Calculations with r2SCAN+SOC in the unnamed code, one candidate at a time, are to find which of 11 crystals of space group P6/mmm has a density of states near the Fermi level of 0.101 states/eV per atom within 0.010 states/eV per atom. The mean atomic mass of each candidate is already known and is listed below.

```
candidate	mean atomic mass (u)
Al2Mo	50
LaPd2	117
MoB2	39
In2Ni3Sn	87
LaGa2	93
Ta4Al3	115
In2Ni3Au	100
Al3Mo4	66
LaRu2	114
LaCu2	89
ZrB2	38
```

In crystals of space group P6/mmm, as earlier results show, the density of states near the Fermi level mostly rises with the mean atomic mass, being higher where the mean atomic mass is higher, and the choice follows this. The search starts with LaGa2, which gives 0.461 states/eV per atom. Since the result lies above the target, the next candidate should have a lower mean atomic mass. The choice is Al2Mo (50 u), giving 0.513 states/eV per atom. The rule of thumb fails for Al2Mo, whose result moved away from the target, so more than the mean atomic mass is at work. The search goes on. Since the result is too high, ZrB2 is taken next, with its lower mean atomic mass of 38 u. It gives 0.100 states/eV per atom. This crystal is therefore the one sought, found after three runs.